### Search among crystals of space group P-3m1 for a target formation energy

Goal: find which of 16 crystals of space group P-3m1 has a formation energy of -1.3810 eV/atom, within 0.0500 eV/atom. Candidates are calculated one at a time with PBEsol in GPAW. Known mean nearest-neighbour distance of the candidates, from earlier calculations:

```
candidate  mean nearest-neighbour distance (Å)
GaIn2Te3                                2.9980
VMo3N4                                  2.1225
Zr2AlRu3                                2.6600
YAl2Si2                                 2.5826
LaCd2Ge2                                2.7728
CaCu2Te2                                2.7056
CdPb2SeS2                               2.8582
Bi2SbTe3                                3.1579
MnCdTe2                                 2.8843
Sc3Ge2Cl                                2.6738
Hf2TiC3                                 2.2475
Y3Si2I                                  2.8782
Al6CoCu2                                2.4275
Y3Zn2Ag                                 3.0271
Ce2HfO6                                 2.2376
KNaSeO4                                 1.9023
```

Among crystals of space group P-3m1, a larger mean nearest-neighbour distance has mostly gone with a higher formation energy in earlier results, and the choice follows this. The first calculation, for Hf2TiC3, gives -0.9259 eV/atom. Above target. The next candidate, VMo3N4, has a smaller mean nearest-neighbour distance of 2.1225 Å and gives -0.7706 eV/atom. VMo3N4 breaks the rule of thumb, moving the result away from the target. So mean nearest-neighbour distance is not all that counts, and the search goes on. Since the value is too high, we pick KNaSeO4, whose mean nearest-neighbour distance is smaller at 1.9023 Å. The result is -1.3880 eV/atom. This crystal fits the target within tolerance, so the search stops here.